Finding the biaxial strain in the (001) plane that gives Li2GaRh (F-43m) a wanted strain normal to the plane

For Li2GaRh (F-43m), the strain normal to the plane is to be brought to 1.422 %, within 0.300 %, by choosing the biaxial strain in the (001) plane. Calculations with rev-vdW-DF2 in CP2K at different settings settle the question. Calculations are available only at -2.4, -1.2, +1.2 and +2.4 %, so the answer has to be chosen from among these settings.

We begin at -2.4 % and obtain 3.514 %.

The result up to now is too high. It is known that a crystal that is stretched in a plane usually gets thinner across it, so the setting should be changed in that sense, and we therefore try -1.2 %, obtaining 1.624 %. With this result inside the tolerance, the search is finished.